Calculations with revPBE in VASP 6.6.1 are used to find the volume per atom at which the pressure of AlN (zinc blende) comes to -0.4 GPa, within 0.6 GPa. The choice of setting is confined to 10.209, 10.417, 10.43, 10.626 and 10.834 Å³, as runs cannot be performed anywhere else.

A first run was made at 10.626 Å³, giving 2.9 GPa. The result so far is too high. Given that a smaller volume means a higher pressure, the appropriate next setting is 10.834 Å³, and the value obtained with it is -0.8 GPa. As the target is reached within the tolerance, the search is stopped. Two runs were made in all.